For ZnCu (CsCl type), the pressure is varied until the mean nearest-neighbour distance is 2.498 Å within 0.003 Å. All runs use PBEsol in the unnamed code. Calculations can be run at 0, 4, 8 and 12 GPa only.

First run at 0 GPa: 2.520 Å. So far the result is too high, and because pressure usually brings the atoms closer together, the search moves to 8 GPa: 2.477 Å. A straight line through the last two runs reaches the target at about 4.1 GPa. The nearest available setting, 4 GPa, gives 2.497 Å. This meets the target within the tolerance. The search ends after three runs.